# Determination of the pressure required for a target density in Ni2PbO3 (Cmmm)

The density of Ni2PbO3 (Cmmm) was calculated with VASP 6.6.1 at the r2SCAN level for several values of the pressure, until a value of 8.100 g/cm³ was reached within 0.020 g/cm³. No runs are possible at settings other than 0, 2, 4 and 6 GPa.

At 0 GPa, a value of 7.652 g/cm³ was obtained. The value obtained so far was too low. Since pressure raises the density, the search moved to 2 GPa, which gave 7.816 g/cm³.

The target is reached at about 5.5 GPa according to a straight line through the last two results. At 6 GPa, the closest available setting, 8.112 g/cm³ was found. With this value, the target is reproduced within the tolerance, and the search was terminated.

The following table collects every run described in this section, in the sequence in which it was carried out.

```
pressure (GPa)	density (g/cm³)
0	7.652
2	7.816
6	8.112
```